To identify, among 14 crystals that contain zirconium, a crystal with a density of 5.27 g/cm³ to within 0.10 g/cm³, WC calculations in SIESTA 5.4.2 are carried out for one candidate after another. For each candidate, the mean atomic mass is available beforehand, as shown below.

```
candidate   structure  mean atomic mass (u)
ZrN         rock salt                    53
Zr3HfN4        P4/mmm                    64
ZrTiSiN           R3m                    45
Zr2Nb2VN5         R3m                    49
ZrTiS4           Cmmm                    45
BaSrZr2O6        Amm2                    50
Ba2ZrPbO6      P4/mmm                    67
ZrTi2SnO8         I-4                    36
ZrTiO4          P-4m2                    34
ZrHfTi4N6          Cm                    45
Zr2HfTiSO7         C2                    46
ZrVC2            R-3m                    42
Zr2HfNbO8          Cm                    48
ZrNb7N8          Cmmm                    53
```

Earlier results for crystals that contain zirconium show that those with a higher mean atomic mass mostly have a higher density, and this guides the choice of candidate. The first candidate is BaSrZr2O6, whose density comes out at 5.80 g/cm³. The value lies above the target, and Zr2HfTiSO7, whose mean atomic mass of 46 u is lower, is tried next. The result is 5.22 g/cm³. This is the crystal that was looked for, and no further candidates need be examined.